Which of these 8 films with (11-20) faces has a surface energy of 2.229 J/m², within 0.080 J/m²? We'll check them one by one, using PBEsol in VASP. Earlier calculations gave the mean nearest-neighbour distance for every candidate. The table lists them.

| candidate | crystal structure | film | mean nearest-neighbour distance (Å) |
|---|---|---|---|
| Zn4HgTe5(11-20) | R3m | 4.4 Å | 2.58 |
| AlCuTe2(11-20) | R-3m | 4.0 Å | 2.46 |
| WN(11-20) | WC type | 4.3 Å | 2.10 |
| NiSi2(11-20) | P-3m1 | 5.7 Å | 2.24 |
| In5SbAs3P(11-20) | R3m | 8.7 Å | 2.62 |
| Cd2HgS3(11-20) | P3m1 | 4.1 Å | 2.45 |
| Al4CoRu(11-20) | R-3m | 8.1 Å | 2.41 |
| TaN(11-20) | WC type | 5.9 Å | 2.10 |

Earlier results on films with (11-20) faces tell us something. Mean nearest-neighbour distances and surface energies mostly move in opposite directions there. A larger mean nearest-neighbour distance points to a lower surface energy. That guides the search. Let's begin with Zn4HgTe5(11-20). We get 0.235 J/m². Below target. Next is NiSi2(11-20), whose mean nearest-neighbour distance is smaller, at 2.24 Å. We get 1.243 J/m². The value is too low, so we move to a smaller mean nearest-neighbour distance. We take WN(11-20) (2.10 Å) and get 2.258 J/m². This crystal fits. The search ends here.